A target maximum atomic spin moment among crystals of three elements

We have 14 crystals of three elements and want the one whose maximum atomic spin moment is 1.4 μB, within 0.2 μB. Each candidate gets its own PBE+U calculation in VASP, one after another.

To start with, this is the volume per atom of each candidate from earlier calculations:

```
candidate,volume per atom (Å³)
MnPdO3 (Pmma),11.60
Eu8Al3Co (P6_3mc),32.66
Mn2Tl2O5 (Cmc2_1),13.27
LaMn2F11 (I4/mcm),14.27
V7TlO12 (C2/m),10.99
LiV2O4 (Imma),10.52
RbNi2F6 (C2/c),15.06
Eu2GeP2 (Ibam),25.72
GdPd2C2 (Fddd),14.58
GdMn3Pb2 (P6/mmm),21.64
NiAg4O3 (C2/c),15.25
Co2Os2O7 (Fd-3m),11.35
Gd3Co6Sn5 (Immm),18.74
Mn9Ni3O16 (C2),11.36
```

Among earlier results for crystals of three elements, those with a larger volume per atom mostly have a larger maximum atomic spin moment, so that is what guides the choice here. The first calculation is for Mn2Tl2O5, and the result is 4.6 μB. We're above the target, so we pick V7TlO12, whose volume per atom of 10.99 Å³ is smaller. That gives 2.0 μB. The result is too high, so a crystal with a smaller volume per atom comes next: LiV2O4, with a volume per atom of 10.52 Å³. It gives 1.5 μB. So this is the crystal we were looking for.